Calculations with MACE-MPA-0 in MACE were used to find which of 13 crystals of 5 elements has an estimated Vickers hardness of 5.22 GPa, within 0.06 GPa. We calculated one candidate at a time.

The following table reports, for each candidate, the bulk modulus obtained in earlier calculations.

| candidate | structure | bulk modulus (GPa) |
|---|---|---|
| AlGaIn2Sb2As2 | Fmm2 | 49.6 |
| Al2Ga2In2SbAs5 | C2 | 58.2 |
| AlGa3In2As3P3 | Cm | 69.0 |
| AlGaInSb2As | Cm | 50.0 |
| Al8In2Sb2As3P5 | Cm | 74.0 |
| Al2Ga2InAs2P3 | Cm | 79.5 |
| Ga2In2SbAs2P | Pmm2 | 53.5 |
| Al2GaIn2As2P3 | Pm | 73.7 |
| AlGa3In2As5P | Cm | 61.3 |
| Al3InSbAs2P | Pmm2 | 67.2 |
| Al2In2SbAs2P | P1 | 60.5 |
| AlGa2InSbAs3 | Cm | 56.0 |
| AlGaInSbAs2 | C2 | 55.0 |

In earlier results for crystals of 5 elements, crystals whose bulk modulus is higher mostly have a higher estimated Vickers hardness. We rely on this trend when selecting candidates.

1. The first candidate was Al3InSbAs2P, with an estimated Vickers hardness of 4.44 GPa.
2. To raise the result, the next candidate needed a higher bulk modulus. Al2Ga2InAs2P3, with 79.5 GPa, gave 5.72 GPa.
3. A straight line through the last two results puts the target at a bulk modulus of about 74.7 GPa. Of the remaining candidates, Al8In2Sb2As3P5 comes nearest, at 74.0 GPa, and it gave 4.87 GPa.

The search ended without a match. Given the results so far and the rule that guided the search, the wanted crystal should have a bulk modulus between 74.0 GPa and 79.5 GPa. None of the untried candidates falls within this interval. The closest result was that of Al8In2Sb2As3P5, at 4.87 GPa.